The target is a band gap of 1.839 eV, with a tolerance of 0.070 eV. There are 8 crystals that contain bismuth to choose from. We calculate them one at a time, with PBE0 in the unnamed plane-wave code. All structures had been relaxed in advance. That relaxation used PBEsol, a different method. Before starting, look at the mean atomic mass. The table gives it for all candidates.

```
candidate,structure,mean atomic mass (u)
Li2NbBiO6,R-3,41.2
CrBiO3,R32,61.8
K2BiSbTe4,C2/m,114.9
Cs2BiSbTe4,C2/m,138.4
AlBiO3,R3c,56.8
Bi2SeO2,I4/mmm,105.8
Sr3Bi2O8,R-3m,62.2
Tl2BiSbTe4,C2/m,156.2
```

Earlier work on crystals that contain bismuth gives us a hint. If the mean atomic mass is higher, the band gap is mostly smaller. We follow this hint when choosing.

The search starts at Li2NbBiO6. There the band gap is 3.572 eV. The result is above what we want. We turn to Bi2SeO2, which has a higher mean atomic mass of 105.8 u. Its calculation gives 1.814 eV. This is the crystal we were looking for. The search stops here.